## Tuning the mean nearest-neighbour distance of GeO2 (rutile) by biaxial strain in the (100) plane

The aim is to find the biaxial strain in the (100) plane at which the mean nearest-neighbour distance of GeO2 (rutile) reaches 1.8537 Å, within 0.0020 Å. This is determined by calculations with rigid-ion Morse in LAMMPS. The admissible settings for a run are limited to -3.6, -2.4, -1.2 and 0 %.

At 0 %, the first run yields 1.8961 Å. At this stage the result was too high. It is known that stretching a crystal usually moves its atoms apart. Accordingly, the search moved to -2.4 %, where the calculated value was 1.8675 Å. The straight line through the two most recent points crosses the target at about -3.6 %. A run at -3.6 %, the nearest available setting, gives 1.8535 Å. As this is within the tolerance of the target value, no further runs were made. The search required three runs.